This memo tracks a search on Cd4TeSe3 (Cm). The biaxial strain in the (100) plane is varied until the volume per atom is 31.342 Å³ within 0.070 Å³. All runs use MACE-MPA-0 in MACE. Results can be obtained only for -1.2, 0, +1.2 and +2.4 %.

Start at 0 %. Result: 31.855 Å³.

The value so far is too high. Since stretching a crystal usually gives it more volume, the next setting is −1.2 %. It gives 31.372 Å³. This falls within the tolerance, and the search is done.